## A search of crystals of two elements for a given density

Which of the 14 crystals of two elements has a density of 11.447 g/cm³? A result within 0.500 g/cm³ is accepted, and the density is obtained for each candidate separately from SevenNet-0 calculations in SevenNet 0.13.0.

The search is guided by the mean atomic mass, which is known for each candidate and given in the table below.

| candidate | structure | mean atomic mass (u) |
|---|---|---|
| AlIn3 | Cu3Au type | 93 |
| La5Sn3 | P6_3/mcm | 131 |
| SnO2 | Pa-3 | 50 |
| Na2In | I4/mcm | 54 |
| MgAl | P2/m | 26 |
| TiSe | Pnma | 63 |
| Co3Mo | Cu3Au type | 68 |
| Ni4Pd | C2/m | 68 |
| TaN | rock salt | 97 |
| InSb | rock salt | 118 |
| InCu | P4/mmm | 89 |
| BaO | P6_3/mmc | 77 |
| Hf3Au4 | R-3 | 189 |
| ScHf5 | P-62m | 156 |

The selection is guided by earlier results for crystals of two elements, in which a higher mean atomic mass mostly accompanies a higher density.

The first candidate is AlIn3, and its density is found to be 6.136 g/cm³. The value lies below the target. A candidate with a higher mean atomic mass is therefore needed, and ScHf5, with 156 u, is calculated, giving 11.450 g/cm³. Since the target of 11.447 g/cm³ is met within the tolerance, this crystal is taken as the answer.